**Finding the biaxial strain in the (11-20) plane at which SiGe4Sn3 (P3m1) reaches a set volume per atom**

For SiGe4Sn3 (P3m1), find the biaxial strain in the (11-20) plane at which the volume per atom comes to 27.4 Å³ within 0.1 Å³. Each run is a calculation with PBE in the unnamed code. The setting must be one of -1.5, -1, -0.5 and 0 %, as no other runs are possible.

A first calculation at -0.5 % yields 27.8 Å³. Next step: -1 %, chosen because the value is too high and stretching a crystal usually gives it more volume. This run gives 27.6 Å³. The straight line through the last two points meets the target near -1.50 %. Next, then, is -1.5 %, with 27.4 Å³. Since this lies within the tolerance of the target value, no further runs are needed.